This section seeks the strain along [001] under uniaxial stress that brings the volume per atom of Al4GaP4N (Imm2) to 18.165 Å³ within 0.010 Å³, using a series of r2SCAN calculations in VASP 6.6.1. The set of settings at which calculations were possible is limited to -2, -1, 0, +1 and +2 %.

The first calculation, at 0 %, gives 18.221 Å³.

The value obtained so far is too high. Since stretching a crystal usually gives it more volume, the next run uses -1 %, which gives 18.159 Å³.

With this result inside the tolerance, the search is complete after two runs.